One candidate at a time, r2SCAN calculations in the unnamed code give the maximum zone-centre phonon frequency without LO shift of 9 crystals of space group P4/mmm that contain ruthenium until one reaches 353.0 cm⁻¹, within 7.0 cm⁻¹.

Known from earlier calculations, the bulk modulus values of the candidates are as follows.

| candidate | bulk modulus (GPa) |
|---|---|
| TaNbRu2 | 249 |
| Al4Ni3Ru | 188 |
| TiTa3Ru2 | 225 |
| Ta2RuW | 266 |
| Al2RhRu | 218 |
| Al2NiRu | 194 |
| Nb2RuMo | 238 |
| TaRhRu2 | 295 |
| NiRuSi4 | 170 |

For crystals of space group P4/mmm that contain ruthenium, a higher bulk modulus has mostly come with a lower maximum zone-centre phonon frequency without LO shift in earlier results, and the choice uses this. Starting with TaRhRu2 gives 215.9 cm⁻¹. To bring the value up, the next candidate has a lower bulk modulus: Nb2RuMo (238 GPa). It returns 266.3 cm⁻¹. The last result is below the target, so the search moves to a lower bulk modulus. Al2NiRu, with 194 GPa, gives 392.1 cm⁻¹. The last two points suggest, on a straight line, a bulk modulus of about 208 GPa. With 218 GPa, Al2RhRu is the closest remaining choice, giving 353.2 cm⁻¹. The search ends here, after four runs. This crystal is the one sought.